So, for Hf3Nb2O10 (I4/mmm): which biaxial strain in the (001) plane brings its strain normal to the plane to 1.29 %, to within 0.10 %? We'll work it out with r2SCAN, using VASP. Keep in mind that the choices are -2.4, -1.2, +1.2 and +2.4 %. We can't do a run at any other setting.

At +2.4 %, the result is -1.10 %. So far the result is too low. The physics helps here: a crystal that is stretched in a plane usually gets thinner across it. Following that, we pick +1.2 %, which comes out at -0.55 %. A straight line through the last two runs hits the target at about -2.8 %. The nearest setting we can use is -2.4 %, which gives 1.34 %. This is close enough to 1.29 %, within the tolerance, so the search is done after three runs.